Among 17 films that contain molybdenum, we searched for one with a density of states near the Fermi level of 0.986 states/eV per atom to within 0.030 states/eV per atom. Each candidate was calculated in turn with PBE as implemented in VASP. The following table reports, for each candidate, the mean nearest-neighbour distance obtained in earlier calculations.

```
candidate        crystal structure                     film  mean nearest-neighbour distance (Å)
V3Mo2B10(11-20)                  –   8 Å, Mo at the surface                                1.895
TiMoC(100)                   I-4m2                    8.5 Å                                2.046
HfMoP2(010)                   Imm2                    6.8 Å                                2.503
Al4RuMo(100)                  Cmmm                    6.8 Å                                2.622
MoSiGe(110)                   I4mm                    7.0 Å                                2.580
NiMoSi(110)           half-Heusler                    5.9 Å                                2.378
MoSO(100)                     Cmmm                   13.8 Å                                2.083
HfTiMo2(001)                     –  10 Å, Hf at the surface                                2.666
W3Mo(010)                     Immm                    4.5 Å                                2.607
Nb2W2MoSi(010)                   –   9 Å, Si at the surface                                2.683
TaMoN(100)                  P4/nmm                    6.2 Å                                2.102
TiMo2(010)                    Fmmm                    9.1 Å                                2.689
TaNb2Mo2(100)                    –  13 Å, Ta at the surface                                2.704
TaNbMo3(11-20)                 R3m                    4.5 Å                                2.575
TaMoN2(11-20)             P6_3/mmc                    5.8 Å                                2.066
Mo2C(010)                     Pbcn                   12.1 Å                                2.085
VMoN2(11-20)                 P-6m2                    8.5 Å                                2.042
```

The search is guided by a trend seen in earlier results for films that contain molybdenum. In these, a larger mean nearest-neighbour distance is mostly accompanied by a higher density of states near the Fermi level. We started with VMoN2(11-20), which gave 0.471 states/eV per atom. The value was too low. The next candidate, HfTiMo2(001), has a larger mean nearest-neighbour distance of 2.666 Å, and it gave 1.180 states/eV per atom. The last two results define a straight line that reaches the target at a mean nearest-neighbour distance of about 2.495 Å. The nearest remaining candidate, HfMoP2(010) with 2.503 Å, gave 0.669 states/eV per atom. From the last two results, a linear estimate puts the target at a mean nearest-neighbour distance of roughly 2.604 Å. Among those left, W3Mo(010) is nearest with 2.607 Å. It yielded 1.007 states/eV per atom. The search ended with W3Mo(010), which gave 1.007 states/eV per atom and met the target of 0.986 states/eV per atom.